This search looks for the pressure at which the density of ScGe2SbTe5 (P3m1) equals 6.47 g/cm³, with a tolerance of 0.03 g/cm³. The calculations are done with rev-vdW-DF2 in Quantum ESPRESSO 7.5. Runs can be performed at 0, 2, 4 and 6 GPa and at no other settings.

At 0 GPa, the starting point, the result is 6.01 g/cm³. The current result is too low, and pressure raises the density. This points to 2 GPa as the next setting. The run there gives 6.27 g/cm³. By a linear estimate from the two most recent runs, the target lies at about 3.5 GPa. At 4 GPa, the nearest available setting, the result is 6.49 g/cm³. With the target at 6.47 g/cm³, the result falls within the tolerance. The search therefore stops.